The question addressed here is what share of Si replaced by Ge gives SiO2 (P6_3/mmc) a volume per atom of 17.22 Å³, within 0.20 Å³. It is answered by a sequence of MACE-MPA-0+D3(BJ) calculations in MACE. Calculations are available only at the following settings: 0, 25, 50, 75 and 100 %.

The search begins at 100 %, where the result is 21.22 Å³. At the extreme setting used first, the value was too high. This leaves only the settings on one side to be tried. The run at 50 % gives 19.08 Å³. A straight line through the last two runs reaches the target at about 7 %. The nearest available setting is 0 %, which gives 17.17 Å³. This is close enough to the target of 17.22 Å³ to satisfy the tolerance. The search therefore ends, having required three runs.